This section searches 13 crystals that contain calcium for a band gap of 4.3 eV within 0.3 eV, calculating one candidate at a time with r2SCAN+rVV10 in VASP. The mean atomic mass of each candidate is already known and is listed in the following table.

```
candidate          structure  mean atomic mass (u)
CaCdC2O6                 R-3                  27.3
CaS                rock salt                  36.1
SrCaZr2O6             P4/mmm                  40.6
CaTiO3                   R3m                  27.2
CaAgP                  P-62m                  59.6
CaIn2C2                 P2/m                  58.7
CsCaF3      cubic perovskite                  46.0
CaLa2BiO6                R-3                  62.3
Ca3SbAs                Pm-3m                  63.4
CaH2O2                 P-3m1                  14.8
CaF2                fluorite                  26.0
CaAg2H2Cl2            P4/mmm                  47.0
CaPd2            cubic Laves                  84.3
```

For crystals that contain calcium, previous calculations indicate that the band gap is mostly smaller where the mean atomic mass is higher. The candidates are selected on this basis.

The search begins with CaH2O2. Its band gap is 4.9 eV.

This is too high, so a crystal with a higher mean atomic mass is taken next: CaF2, with a mean atomic mass of 26.0 u. It gives 7.9 eV.

Contrary to expectation, the calculation for CaF2 moves the result away from the target. The mean atomic mass is therefore not decisive by itself. The search is continued. Since the value is too high, the search moves to a higher mean atomic mass and takes CaAg2H2Cl2 (47.0 u), which yields 0.0 eV.

A straight line through the two latest results reaches the target at a mean atomic mass near 35.6 u. With 36.1 u, CaS is the nearest remaining candidate and gives 2.8 eV.

Joining the two most recent results by a straight line indicates a mean atomic mass of about 30.3 u. Among those left, CaCdC2O6 (27.3 u) lies nearest and gives 4.2 eV.

This crystal is therefore the one sought, and the search ends.